Calculations with rigid-ion Morse in LAMMPS were used to find the biaxial strain in the (10-10) plane at which the density of ZnGeO3 (R3c) came to 6.46 g/cm³, to within 0.02 g/cm³. Runs were available for -2, -1, 0, +1 and +2 %, and only for these.

The run at 0 % came first and yielded 6.54 g/cm³. It is known that stretching a crystal usually lowers its density. With the value too high, +1 % was chosen next and gave 6.46 g/cm³. The result lay within the tolerance of the target, so no further runs were made.